Calculations with MACE-MPA-0+D3(BJ), run in MACE, are used here to find the pressure that brings the density of HfSnSe2S2 (P3m1) to 6.5 g/cm³ within 0.1 g/cm³. The calculations can only be run at a fixed set of settings: 0, 1, 2 and 4 GPa.

To begin with, a calculation at 0 GPa yields 6.1 g/cm³. It is well established that pressure raises the density. Given that the current value is too low, 1 GPa is the natural next choice, and it yields 6.3 g/cm³. Going by a straight line through the last two runs, the target should be near 2.0 GPa. The nearest setting, 2 GPa, produces 6.5 g/cm³. Close enough: the search is complete.